### Finding a crystal with a chosen band gap among crystals that contain molybdenum

The goal is to find which of 10 crystals that contain molybdenum has a band gap of 1.688 eV, within 0.070 eV. The band gap is calculated with r2SCAN+rVV10 in the unnamed code, one candidate at a time.

Earlier calculations provide the mean nearest-neighbour distance of all candidates. These values are listed below.

```
candidate          mean nearest-neighbour distance (Å)
WMoS4 (P-6m2)                                     2.40
W2MoO9 (Cmmm)                                     1.90
MgMoPb2O6 (I4/m)                                  2.07
WMoO6 (Pmn2_1)                                    1.77
Mo2C (CdI2 type)                                  2.11
AlOs2Mo (Heusler)                                 2.64
Ti2MoSe2S4 (P3m1)                                 2.44
WMoSeS3 (Pm)                                      2.42
MoO3 (P2_1/m)                                     1.76
MoSeS (Cm)                                        2.44
```

We use a trend to guide the search. For crystals that contain molybdenum, earlier results link a larger mean nearest-neighbour distance to a smaller band gap in most cases.

The first crystal to be calculated is AlOs2Mo. It gives 0.000 eV.

This is too low. The next choice is MgMoPb2O6, which has a smaller mean nearest-neighbour distance of 2.07 Å. Its result is 1.691 eV.

This crystal meets the target. No further candidates need to be checked.